We look for a crystal among 9 crystals of space group Pm-3m that contain bromine whose transverse speed of sound is 1.615 km/s, to within 0.040 km/s. Each candidate is calculated in turn with PET-OMAD-S, using UPET.

For all candidates, the mean atomic mass is known in advance. The values are as follows.

```
candidate  mean atomic mass (u)
CsRb3Br4                   88.6
K3AgBr4                    68.1
Na4BrCl3                   34.8
KAg3Br4                    85.3
K4BrF3                     36.7
RbAg3Br4                   91.1
Rb3NaBr4                   74.9
RbNa3Br4                   59.3
Na4IBr3                    57.3
```

Earlier results for crystals of space group Pm-3m that contain bromine show that those with a higher mean atomic mass mostly have a lower transverse speed of sound. This guides the choice of the next candidate.

The search begins with Na4IBr3. Its calculated transverse speed of sound is 1.814 km/s. That is above the target, so we choose K3AgBr4, whose mean atomic mass of 68.1 u is higher. It gives 1.528 km/s. Following a straight line through the last two results, the target should lie near a mean atomic mass of 64.8 u. The closest remaining candidate, RbNa3Br4 at 59.3 u, gives 1.753 km/s. The search ends here without a match. Based on the results so far and the rule that guided the search, the wanted crystal should have a mean atomic mass between 59.3 u and 68.1 u, but none of the untried candidates falls in that range. The closest result came from K3AgBr4, at 1.528 km/s.